The question is at which biaxial strain in the (001) plane the mean nearest-neighbour distance of Ga2Pt (antifluorite) reaches 2.6009 Å, within 0.0005 Å. We answer it with PBE calculations in GPAW. Runs exist for -0.8, 0, +0.8 and +1.6 %. Those are the only settings we can pick from.

We start at 0 % and get 2.6020 Å.

The current value is too high. It is known that stretching a crystal usually moves its atoms apart. Following that, the next setting is −0.8 %, with a result of 2.5995 Å.

The search ends without a match. Settings −0.8 % and 0 % are neighbours, and the target of 2.6009 Å lies between their results, but neither result is within the tolerance. The closer of the two is 0 %, at 2.6020 Å. Drawing a straight line between the two results, the target would be reached at about −0.35 %.